**InCuAg (P-6m2): finding the pressure that gives a chosen lattice parameter c**

The aim here is to find the pressure that gives InCuAg (P-6m2) a lattice parameter c of 11.0406 Å, within 0.0200 Å. I ran the calculations with PET-MAD-S 1.6 in UPET. The available settings are 0, 3, 6 and 9 GPa. No runs are possible between or beyond these values.

I began with a run at 0 GPa and got 11.1744 Å.

At this point the result was too high. It is known that pressure usually shortens the lattice parameters, and that told me which side to search on. The next setting was 3 GPa, with a result of 11.0397 Å.

Since this lies within the tolerance, no further runs were needed. The search took two runs in total.

Between the runs, an interpolation puts the exact value of 11.0406 Å at about 2.98 GPa.